We look for the share of Pt replaced by Ni that gives Pt (fcc) a lattice parameter a of 3.9049 Å, within 0.0020 Å, using PBEsol calculations in VASP 6.6.1. For this exercise, the available settings are limited to 0, 3.7, 6.25 and 12.5 %.

The search begins at 0 %, which gives 3.9169 Å. Since the starting setting was an extreme one and its result came out too high, the search can only move in one direction. Trying 6.25 % gives 3.8946 Å. Taking a straight line through the last two points, the target falls at about 3.4 %. Running at the nearest setting, 3.7 %, gives 3.9040 Å. That is close enough to 3.9049 Å to lie within the tolerance, so the search stops after three runs.